# Finding the biaxial strain in the (0001) plane that gives Al2InN3 (P3m1) a specified density

The task is to find the biaxial strain in the (0001) plane at which the density of Al2InN3 (P3m1) reaches 5.081 g/cm³, within 0.020 g/cm³. This is answered by calculations with PET-OMat-S in UPET. The settings for which runs can be made are limited to -4.5, -3, -1.5 and 0 %. Values between or beyond these cannot be calculated.

The first run, at 0 %, gives 4.725 g/cm³. The result so far is too low, and since stretching a crystal usually lowers its density, the setting -1.5 % is the appropriate next step. It gives 4.839 g/cm³.

Taking the last two runs and assuming a straight line, the target is expected near -4.7 %. The nearest possible setting is -4.5 %, and it gives 5.083 g/cm³. This is within the tolerance, and the search ends here.

All of the runs discussed above appear in the following table, in chronological order.

\begin{tabular}{lr}
\hline
strain (\%) & density (g/cm³) \\
\hline
0 & 4.725 \\
-1.5 & 4.839 \\
-4.5 & 5.083 \\
\hline
\end{tabular}